Calculations with rSCAN in GPAW 26.7.0 determine at which biaxial strain in the (111) plane the minimum direct gap of CuI (zinc blende) reaches 1.54 eV, to within 0.01 eV. The crystal structures were relaxed beforehand with PBE. Only the settings -2, -1, 0, +1 and +2 % can be computed.

Run one, at 0 %: 1.52 eV. The value lies below the target. With one point the direction is unknown, so a second run follows at -2 %, giving 1.56 eV. A straight line through the two latest results meets the target near -1.0 %, so the next run uses -1 % and gives 1.54 eV. At -1 %, the value of 1.54 eV meets the target of 1.54 eV. The search took three runs.